Tuning the surface energy of ScGaN2 (P3m1) by thickness of a film with (11-20) faces

At what thickness of a film with (11-20) faces is the surface energy of ScGaN2 (P3m1) equal to 1.551 J/m², within 0.003 J/m²? We answer with PBEsol runs in SIESTA 5.4.2. The search is restricted to 5, 6.7, 8.4 and 10.1 Å, since no other settings can be run.

We begin at 8.4 Å and obtain 1.543 J/m².

The value is below the target, but one point gives no direction. A second run at 6.7 Å gives 1.550 J/m². This is within the tolerance, and the search stops here, after two runs.